### Finding the pressure that gives CaAl2SnO6 (R32) the wanted lattice parameter a

The question here is at which pressure the lattice parameter a of CaAl2SnO6 (R32) reaches 5.1162 Å, within 0.0050 Å. Calculations with PBEsol in GPAW are used to answer it. Only the settings 0, 5, 10 and 15 GPa can be used for the calculations.

A first run at 0 GPa gives 5.2174 Å. So far the result is too high. It is known that pressure usually shortens the lattice parameters, and this points to 10 GPa as the next setting. That run gives 5.1463 Å.

The straight line through the last two points crosses the target at about 14.2 GPa. Running at 15 GPa, the closest available setting, gives 5.1160 Å. The value falls within the tolerance of the target, which completes the search in three runs.